# Adjusting shear strain between [11-20] and [1-100] to set the minimum direct gap of HfSe2 (CdI2 type)

Calculations with HSE06+D3 in VASP 6.6.1 were used to find the shear strain between [11-20] and [1-100] that brings the minimum direct gap of HfSe2 (CdI2 type) to 1.964 eV within 0.010 eV. The computed settings are restricted to 0, +1.12, +2.25 and +3.38 %.

At 0 %, the first calculation yields 2.235 eV. A value that is too high at the very end of the range leaves only the settings on one side to be tried, and the search accordingly moved to +2.25 %, where the result was 2.059 eV. A straight line through the last two runs reaches the target at about +3.5 %. The nearest available setting is +3.38 %, which gives 1.968 eV. The result agrees with the target of 1.964 eV within the tolerance, so no further runs were made.